Screening crystals that contain silver for a target minimum optical phonon frequency

Goal: find a crystal among 13 crystals that contain silver with a minimum optical phonon frequency of 126 cm⁻¹ ± 4 cm⁻¹. Each candidate gets its own r2SCAN run in the unnamed code.

We already have the volume per atom for all candidates from earlier calculations:

| candidate | volume per atom (Å³) |
|---|---|
| Cu2AgPt (I-4m2) | 13.96 |
| AgIrW2 (Pmm2) | 15.38 |
| Al2CoAg (Heusler) | 13.59 |
| In2Ag (I4/mcm) | 22.44 |
| LiIn2AgS4 (I-4) | 23.73 |
| AgRu (R-3m) | 15.20 |
| AlAgHg2Te4 (I-42m) | 33.05 |
| NiAgAu2 (F-43m) | 15.82 |
| AgRh3 (P4/mmm) | 14.59 |
| AgPt (R-3m) | 16.02 |
| Ag3Rh (P-6m2) | 16.26 |
| InAgAuSn (P3m1) | 22.68 |
| CoAgO2 (P6_3/mmc) | 10.87 |

For crystals that contain silver, previous results show the minimum optical phonon frequency is mostly lower where the volume per atom is larger. We use this to pick the next candidate.

I started with Al2CoAg, which gives a minimum optical phonon frequency of 133 cm⁻¹. Too high. Going to a larger volume per atom, I picked AgRu (15.20 Å³), which gives 101 cm⁻¹. A straight line through the last two results puts the target at a volume per atom of about 13.94 Å³. Among the remaining candidates, Cu2AgPt comes nearest, at 13.96 Å³. It gives 128 cm⁻¹. This result fits, so this crystal is the answer and the search ends.